Calculations with MACE at the MACE-MPA-0 level are employed to determine the share of N replaced by Se at which the lattice parameter b of MgSiN2 (Pna2_1) equals 6.6895 Å within 0.0100 Å. Calculations are available only at 0, 3.12, 6.25 and 12.5 %, so the answer has to be drawn from these settings.

A calculation at 6.25 % provides the starting value of 6.5722 Å. Being too low, the value calls for a second run to find the direction, and at 0 % this yields 6.4874 Å. A straight line through the last two runs reaches the target at about 14.9 %, and the nearest available setting, 12.5 %, gives 6.6855 Å. This lies within the tolerance, and the search ended there.